Finding a target bulk modulus among crystals that contain indium

Goal: pick, from 11 crystals that contain indium, a crystal with a bulk modulus of 190 GPa within 3 GPa. The bulk modulus comes from MACE-MPA-0 runs in MACE, one candidate at a time. Earlier calculations supply the formation energy for every candidate. The table collects these values.

<table>
<tr><th>candidate</th><th>formation energy (eV/atom)</th></tr>
<tr><td>Al4InSb4As (R3m)</td><td>-0.1795</td></tr>
<tr><td>GaIn4As2P3 (R3m)</td><td>-0.2368</td></tr>
<tr><td>La3InC (Pm-3m)</td><td>-0.3668</td></tr>
<tr><td>AlGa2In3Sb6 (P31m)</td><td>-0.1327</td></tr>
<tr><td>AlGaIn2Sb4 (R3m)</td><td>-0.1241</td></tr>
<tr><td>ScAl2InO6 (R32)</td><td>-2.8439</td></tr>
<tr><td>ScInPdPt (F-43m)</td><td>-0.9024</td></tr>
<tr><td>YInGe2O7 (C2)</td><td>-2.2753</td></tr>
<tr><td>In5As4N (R3m)</td><td>-0.0639</td></tr>
<tr><td>Zr4GaIn (P-6m2)</td><td>-0.3337</td></tr>
<tr><td>AlIn4AsP4 (Imm2)</td><td>-0.2918</td></tr>
</table>

Earlier results for crystals that contain indium show that a higher formation energy mostly goes with a lower bulk modulus. This guides the choice of the next candidate.

1. First, In5As4N yields 59 GPa.
2. That is too low, so the next candidate has a lower formation energy: ScAl2InO6, at -2.8439 eV/atom. It gives 190 GPa.

This crystal meets the target of 190 GPa, so the search ends after two runs.